The question was which of 12 crystals of space group P4/mmm reaches a density of 13.4 g/cm³ within 0.3 g/cm³, and we answered it by calculating one candidate at a time with PBEsol in VASP 6.6.1.

The candidates and their known mean atomic mass are as follows.

```
candidate      mean atomic mass (u)
Ca2AsH                         39.0
Ti5Al6Rh                       42.0
HfTaNi2                       119.2
TaCu2Rh                       102.7
Ti2NiRh                        64.3
FeNi6Pd                        64.3
Ta3Ge5                        113.2
ScAlRh2                        69.4
Ba4ZrHf2TiO12                  61.9
Li2IBr                         55.2
Co2SiGe                        54.6
ZnCo2Sn                        75.5
```

In earlier results for crystals of space group P4/mmm, the density was mostly higher where the mean atomic mass was higher. The search uses this as a guide.

For Ti5Al6Rh, the first candidate, the density is 4.5 g/cm³. Too low, so a higher mean atomic mass was needed next. Ta3Ge5, with a mean atomic mass of 113.2 u, yields 11.4 g/cm³. The value is below the target, and the next candidate therefore has a higher mean atomic mass. For HfTaNi2, with 119.2 u, the result is 13.4 g/cm³. The target, 13.4 g/cm³, is thus matched within the tolerance, and the search ends with this crystal after three runs.